# The biaxial strain in the (110) plane at which BaSrZrNbO6 (F-43m) reaches the wanted mean nearest-neighbour distance

For BaSrZrNbO6 (F-43m), we want a mean nearest-neighbour distance of 2.1879 Å (within 0.0020 Å) and ask which biaxial strain in the (110) plane gives it. Calculations with PBEsol in GPAW were used to find out. Our choice was restricted to the settings we could actually run, which were -0.8, 0, +0.8 and +1.6 %.

The run at 0 % comes out at 2.1955 Å.
Our current value is too high. From physics we expect that stretching a crystal usually moves its atoms apart. Following that, we chose -0.8 %, and it gave 2.1837 Å.
We could not find a setting that hits 2.1879 Å within the tolerance. It sits between the results of the neighbouring settings -0.8 % and 0 %. Of these, -0.8 % comes closest with 2.1837 Å. Drawing a straight line between them suggests the target would be reached at about -0.52 %.